Search among crystals that contain gallium for a target volume per atom

One candidate at a time, the volume per atom of 15 crystals that contain gallium is calculated with PET-OMat-S in UPET until one comes to 11.6 Å³, within 0.8 Å³.

Known values of mean atomic mass for the candidates:

| candidate | mean atomic mass (u) |
|---|---|
| GaPb6Bi (R-3m) | 190.24 |
| AlGa4As5 (R3m) | 68.05 |
| AlGa2InP4 (Cm) | 50.64 |
| Y3Sc2GaN6 (P2/m) | 42.53 |
| Ti2GaSeS2 (C2) | 51.42 |
| AlGa5P6 (Pm) | 46.79 |
| GaIn2Te2S2 (Pm) | 88.38 |
| AlGaSbAs (Cm) | 73.35 |
| GaInSb2 (Pmn2_1) | 107.02 |
| Al2Ga2SnO8 (C2/m) | 33.85 |
| GaFe3 (Cu3Au type) | 59.31 |
| Ga5InSb5P (Pmm2) | 91.93 |
| Al4Ga2Sb3P3 (Pm) | 58.80 |
| GaCuAg5Sn (Amm2) | 98.92 |
| Ga4SbAs3 (I-42m) | 78.18 |

Trend from earlier results, limited to crystals that contain gallium: higher mean atomic mass, mostly larger volume per atom. Candidates are picked accordingly. First calculated: AlGa5P6, at 20.9 Å³. To bring the value down, Al2Ga2SnO8 is taken next, with a lower mean atomic mass of 33.85 u. It gives 11.6 Å³. The target value 11.6 Å³ is met by this crystal, and the search stops.